To identify which of 8 crystals with the rock-salt structure has a static permittivity of 11.0 within 0.4, we compute the static permittivity of individual candidates sequentially with PBE+D3(BJ) in VASP 6.6.1.

Previously calculated values of the minimum direct gap are available for all candidates and are reported in the table that follows.

```
candidate  minimum direct gap (eV)
LiI                           4.59
RbCl                          4.99
AgCl                          3.07
CsCl                          4.97
LiCl                          6.65
ZnO                           2.12
LiBr                          5.24
AgI                           2.52
```

Earlier results for crystals with the rock-salt structure show that those with a larger minimum direct gap mostly have a lower static permittivity. This tendency guides the choice of candidates.

The search starts with ZnO, which gives 25.6.

The result being too high, the search proceeds to LiBr, whose minimum direct gap of 5.24 eV is larger. It returns 12.0.

The value lies above the target. The next candidate, LiCl, has a larger minimum direct gap of 6.65 eV and gives 11.0.

This crystal is therefore the one sought, and the search ends after three runs.